## Picking one of the crystals that contain tin by its band gap

Here is the question. Which of these 11 crystals that contain tin has a band gap of 0.908 eV, within 0.070 eV? We calculate the band gap one candidate at a time, with rVV10 in VASP. One point on the geometry. The structures come from an earlier relaxation with PBE.

Each candidate comes with a known mean atomic mass. The table shows these values.

\begin{tabular}{lrr}
\hline
candidate & structure & mean atomic mass (u) \\
\hline
Rb2SnO2 & P2\_12\_12\_1 & 64 \\
SnS2 & I-42d & 61 \\
ZrTiSn2O6 & Pmm2 & 47 \\
SnO2 & P4\_2/nmc & 50 \\
SnPbO3 & Amm2 & 75 \\
CoNiSn2 & Pmm2 & 89 \\
Ni6Sn2B & P-62m & 67 \\
SiGeSn2O8 & P2/m & 39 \\
SiGe2SnO8 & Pm & 35 \\
SiSn3O8 & P2/m & 43 \\
SnC & P6\_3mc & 65 \\
\hline
\end{tabular}

Here is a rule of thumb for crystals that contain tin. When the mean atomic mass is higher, the band gap is mostly smaller. Earlier results support this, and we use it to choose.

The first candidate is Rb2SnO2. Its band gap comes out at 2.076 eV.

That is too high. So we want a crystal whose mean atomic mass is higher. We take CoNiSn2, with a mean atomic mass of 89 u. It gives 0.000 eV.

Fit a line through the two latest results. It suggests a mean atomic mass of roughly 78 u. Among the rest, SnPbO3 is closest with 75 u. That gives 0.912 eV.

This meets 0.908 eV within the tolerance. So the search has found its crystal.